The share of Si replaced by Ge at which the mean nearest-neighbour distance of SiO2 (P6_3/mmc) equals 1.660 Å, to within 0.005 Å, is found by calculations in the unnamed code with LDA. Only the following settings are available for calculation: 0, 25, 50, 75 and 100 %.

A first calculation at 0 % returns 1.597 Å. The first run lies at a limit of the range, and its result is too low. Only one direction is left. The run at 25 % gives 1.605 Å. The step was in the right direction but too small. At 75 %, further along, the value is 1.659 Å. The deviation from the target 1.660 Å is within the tolerance. The search ends here.